# Finding the share of K replaced by Na that gives CsK3 (P4/mmm) a chosen maximum zone-centre vibration frequency

The aim here is to find the share of K replaced by Na that gives CsK3 (P4/mmm) a maximum zone-centre vibration frequency of 73 cm⁻¹, within 2 cm⁻¹. All runs use PBEsol, in GPAW 26.7.0. Values can be obtained at 0, 33.3, 66.7 and 100 %, but not in between.

The first run, at 33.3 %, gives 90 cm⁻¹. The result is too high, but one run cannot show which way to move. A second run at 100 % gives 112 cm⁻¹.

This step went in the wrong direction. A run on the other side, at 0 %, gives 72 cm⁻¹. The result is close enough to the target. The search took three runs.